Crystals of space group Cm that contain selenium with a prescribed density

This entry seeks, among 13 crystals of space group Cm that contain selenium, one with a density of 5.00 g/cm³, within 0.10 g/cm³. The density is calculated for one candidate at a time with PBEsol in VASP 6.6.1.

Each candidate's mean atomic mass, known beforehand, is given in the following table.

```json
[
  {"candidate": "Sn2Sb2Te3Se2", "mean atomic mass (u)": 113.5},
  {"candidate": "GaAuHg2Se3S", "mean atomic mass (u)": 117.1},
  {"candidate": "HfPt2TeSe5", "mean atomic mass (u)": 121.2},
  {"candidate": "GeSn3TeSe3", "mean atomic mass (u)": 99.2},
  {"candidate": "MgCdSe2", "mean atomic mass (u)": 73.7},
  {"candidate": "Sb2As2Te5Se", "mean atomic mass (u)": 111.0},
  {"candidate": "Cd6Te5Se", "mean atomic mass (u)": 116.0},
  {"candidate": "Cd3Hg3Te3SeS2", "mean atomic mass (u)": 122.1},
  {"candidate": "Pt3TeSe4S", "mean atomic mass (u)": 117.9},
  {"candidate": "Tl3AsSe2S", "mean atomic mass (u)": 125.4},
  {"candidate": "ZnCd3Se4", "mean atomic mass (u)": 89.8},
  {"candidate": "TaNbSe5", "mean atomic mass (u)": 95.5},
  {"candidate": "Zn5PbSe3S3", "mean atomic mass (u)": 72.3}
]
```

In earlier results for crystals of space group Cm that contain selenium, crystals whose mean atomic mass is higher mostly had a higher density. The search follows this rule within the family. The first candidate is Tl3AsSe2S, with a density of 7.69 g/cm³. With the result too high, TaNbSe5 is chosen for its lower mean atomic mass of 95.5 u. It returns 5.61 g/cm³. From a linear estimate the target lies near a mean atomic mass of 86.7 u. Among the candidates left, ZnCd3Se4 at 89.8 u is closest. It returns 5.59 g/cm³. Too high a value calls for a lower mean atomic mass. The candidate MgCdSe2, with 73.7 u, is calculated next and gives 4.51 g/cm³. No match was found. Judging by the results gathered and the rule used to steer the search, the expected mean atomic mass lies between 73.7 u and 89.8 u, but none of the candidates not yet tried falls within it. Of the crystals computed, MgCdSe2 came closest, at 4.51 g/cm³.